Using UPET and PET-OMAD-S, we look for the share of Se replaced by Te at which the calculated lattice parameter b of Nb2Se3S (single layer) equals 5.98 Å, allowing a deviation of 0.02 Å. You are limited to the settings 0, 33.3, 66.7, 83.3 and 100 %, and no runs can be made at values in between.

A first run at 0 % gives a value of 5.87 Å. Run one took an extreme setting and fell short. Settings on one side are all that is left. Trying 33.3 % gives 5.93 Å.

If we draw a straight line through the two most recent results, it meets the target near 61 %. We therefore run at 66.7 %, the closest setting we can use, and get 6.02 Å. Since 33.3 % and 66.7 % are neighbouring settings and neither of their results comes within the tolerance of the target, there is nothing left to try, even though the target of 5.98 Å lies between them. We therefore record 66.7 %, with 6.02 Å, as the closest setting, and note that linear interpolation puts the target at about 52 %.

For reference, all of these runs are collected in the following table in the order they were made.

```
share replaced (%)  b (Å)
0                    5.87
33.3                 5.93
66.7                 6.02
```